### Tuning the volume per atom of BaSr2Ti3O9 (P4/mmm) by varying the biaxial strain in the (100) plane

Goal: the biaxial strain in the (100) plane at which BaSr2Ti3O9 (P4/mmm) has a volume per atom of 12.386 Å³, within 0.009 Å³. Calculations with rigid-ion Morse in LAMMPS. Settings other than -0.5, 0, +0.5 and +1 % cannot be run.

Start at 0 %, giving 12.325 Å³. Because stretching a crystal usually gives it more volume and the current value is too low, +0.5 % is tried next. It gives 12.384 Å³. This is within tolerance, and the search ends after two runs.